Screening of crystals of space group P4/mmm by formation energy

Calculations with LDA in GPAW 26.7.0 were performed for one candidate at a time, in order to identify among 11 crystals of space group P4/mmm one whose formation energy is -0.924 eV/atom, within 0.040 eV/atom. Known values of mean atomic mass for the candidates are given in the table.

```
candidate   mean atomic mass (u)
MnZn2Ni                    61.10
InHgS                     115.82
WMo2                      125.25
Y6GaPbB2                   83.20
ZrZn6W                     83.42
K2TaVS6                    50.24
Ti2AlRu                    55.95
ZrTi2Pb3O9                 63.50
InCuTe2                   108.39
Al4Ni2AgRu                 54.28
CuPbO2                     75.69
```

For crystals of space group P4/mmm, earlier results indicate that the formation energy is mostly higher where the mean atomic mass is higher. This was taken into account when the candidates were chosen.

For InHgS, the first candidate, the calculation gave 0.060 eV/atom. Too high a result led to the choice of a crystal with a lower mean atomic mass, namely Y6GaPbB2 (83.20 u), which yielded -0.359 eV/atom. This result is too high, so a candidate with a lower mean atomic mass was taken next: ZrTi2Pb3O9, with a mean atomic mass of 63.50 u. It gave -2.640 eV/atom. A straight line through the last two results places the target at a mean atomic mass of about 78.32 u. Of the remaining candidates, CuPbO2 comes nearest (75.69 u), and it gave -0.925 eV/atom. With this, the sought crystal was found after four runs in total.